The task is to find, among 13 crystals that contain indium, a crystal with a volume per atom of 22.67 Å³, give or take 0.60 Å³. Calculations with SG4, carried out in VASP, are made for one candidate after another. The mean atomic mass is already known for every candidate, and the table below lists it.

```
candidate     structure  mean atomic mass (u)
InSe          rock salt                    97
AlInO2             I4mm                    43
InS           rock salt                    73
InCdAsTe            R3m                   107
Al2In3AsP2N2         Pm                    56
In2SeS           P4/nmm                    85
In2Ni3Sb         P6/mmm                    88
GaIn3Sb2P2          R3m                    90
In3AgSe2N2        P-4m2                    80
InCdBiTe            R3m                   141
In2Ni3Ag         P6/mmm                    86
InAu2PdSb          P3m1                   147
In2SeS           P4/mmm                    85
```

For crystals that contain indium, earlier results suggest that the mean atomic mass and the volume per atom tend to rise together: a higher mean atomic mass mostly comes with a larger volume per atom. This guides the choice of candidates.

The search begins with In3AgSe2N2, which yields 20.55 Å³.

The result falls short of the target. We therefore choose GaIn3Sb2P2, with its higher mean atomic mass of 90 u, and the calculation gives 28.18 Å³.

Because the last value is too high, the next candidate should have a lower mean atomic mass. In2SeS (P4/nmm), at 85 u, is chosen and yields 22.97 Å³.

With that, the search is over, since this crystal matches the target within the tolerance after three runs.